Selecting from point defects in crystals that contain nitrogen by substitution energy

Candidates from 9 point defects in crystals that contain nitrogen are calculated one by one with PET-MAD-S 1.6 in UPET until one has a substitution energy of 7.5 eV within 0.3 eV.

From earlier calculations, the candidates have the following changes in volume per atom.

| candidate | crystal structure | defect | change in volume (%) |
|---|---|---|---|
| ZrTiN2 | R-3m | Pb-doped, cell of 28 atoms | 5.09 |
| InN | rock salt | W-doped, cell of 32 atoms | 1.21 |
| GaIn3N4 | P-43m | Pb-doped, cell of 32 atoms | 0.81 |
| TaMoN | P4/nmm | Nb-doped, cell of 24 atoms | 0.13 |
| Sc4AlN5 | I4/m | Ti-doped, cell of 30 atoms | −1.09 |
| TaNbCN | R-3m | Bi-doped, cell of 32 atoms | 2.45 |
| NbMo2CN2 | P3m1 | P-doped, cell of 24 atoms | 3.31 |
| Zr5HfN6 | P-1 | Sc-doped, cell of 24 atoms | −0.62 |
| HfTa2Nb3N6 | Amm2 | Pb-doped, cell of 24 atoms | 4.54 |

Previous results for point defects in crystals that contain nitrogen link a larger change in volume per atom mostly to a higher substitution energy, and the choice is based on this. The search begins with Pb-doped HfTa2Nb3N6, with a substitution energy of 5.6 eV. Since the result is too low, we turn to a larger change in volume per atom and take Pb-doped ZrTiN2 (5.09 %). It gives 7.3 eV. The search therefore ends here, with this crystal as the one sought.